## Which biaxial strain in the (001) plane brings the in-plane stress of Si3SnO8 (Pmmm) to a set value

The question is which biaxial strain in the (001) plane gives Si3SnO8 (Pmmm) an in-plane stress of 14.02 GPa, to within 2.00 GPa, and it is answered by PBEsol calculations in VASP. Calculations are available only at -2, -1, +1 and +2 %, so the answer has to be chosen from among these settings.

The first run, at -1 %, gives -8.08 GPa. As the value we have is too low, we use the fact that more stretching needs more tensile stress to decide where to go next. This points to +1 %, for which the calculation gives 7.30 GPa. Taking the last two runs as points on a straight line puts the target at roughly +1.9 %. Running at +2 %, as near to that as the settings allow, gives 13.89 GPa. This meets the target of 14.02 GPa within the tolerance, which ends the search.